At which biaxial strain in the (001) plane does the mean nearest-neighbour distance of SrS (rock salt) reach 2.9273 Å, within 0.0010 Å? We answer this with LDA calculations in GPAW. The available settings are 0, +1.2, +2.4 and +3.6 %. No other settings can be run.

A first calculation at 0 % returns 2.9566 Å.
After a first run at the end of the range that came out too high, only one direction is left. +1.2 % gives 2.9468 Å.
A straight line through the last two points gives about +3.6 %. The nearest available setting is +3.6 %. It yields 2.9277 Å.
That is close enough to 2.9273 Å. The search stops after three runs.

The table below lists all runs in the order they were made.

```
strain (%),mean nearest-neighbour distance (Å)
0,2.9566
1.2,2.9468
3.6,2.9277
```